At which biaxial strain in the (0001) plane does the mean nearest-neighbour distance of TiNb3Al2C2 (P3m1) reach 2.3414 Å, within 0.0010 Å? This was determined with PET-MAD-S 1.6 calculations in UPET 0.3.1. Only the settings -1.2, 0, +1.2 and +2.4 % were accessible in the calculations.

Starting at 0 %, the calculation yields 2.3330 Å.

The value obtained so far is too low. Since stretching a crystal usually moves its atoms apart, the next run uses +2.4 %, which gives 2.3488 Å.

A straight line through the last two runs reaches the target at about +1.3 %. The nearest available setting is +1.2 %, which gives 2.3409 Å.

With this value inside the tolerance, the search is complete.